Finding a crystal with a chosen formation energy among crystals that contain germanium

We have 13 crystals that contain germanium and want the one whose formation energy is -1.401 eV/atom, give or take 0.090 eV/atom. Each candidate is calculated separately with MACE-MPA-0 in MACE 0.3.16.

Here are the volumes per atom of the candidates, taken from calculations done before:

| candidate | volume per atom (Å³) |
|---|---|
| Zr3Si2GeN8 (Pm) | 13.97 |
| HfGe2N4 (P2_1/m) | 13.77 |
| ZrHfGe2O6 (P4/mmm) | 14.12 |
| Si3Ge3N8 (Cc) | 11.68 |
| Pt2Ir2SiGe3 (Pm) | 15.92 |
| Zr3Ge4Sn (P-43m) | 29.51 |
| Ge4Te3S (R3m) | 26.67 |
| CoPtGe2 (Pmn2_1) | 15.02 |
| GeCO4 (Cc) | 13.11 |
| CoIrGe2 (P2_1) | 13.87 |
| Zn2Cd2Ge3SnO12 (R3) | 11.55 |
| ScGa11Ge6O30 (P1) | 11.57 |
| Si6GeC (Pm) | 17.90 |

A rule of thumb from earlier work on crystals that contain germanium: where the volume per atom is larger, the formation energy is mostly higher. This guides the choice here.

1. The first candidate is Zn2Cd2Ge3SnO12, and its formation energy comes out at -1.617 eV/atom.
2. To bring the value up, the next candidate needs a larger volume per atom. That is GeCO4, with 13.11 Å³, which gives -1.340 eV/atom.

So this crystal is the one, found after two runs.